For TiAl (P4/mmm), the biaxial strain in the (001) plane is sought at which the Drude plasma energy equals 4.88 eV within a tolerance of 0.02 eV. The Drude plasma energy is calculated with r2SCAN using the unnamed plane-wave code. Calculations are available only at -3, -1.5, 0, +1.5 and +3 %.

At 0 %, the starting point, the calculation gives 5.01 eV.

The value lies above the target, but with only one point the direction in which to proceed is undetermined. A run at +3 % gives 4.89 eV. This lies within the tolerance, and no further runs are required.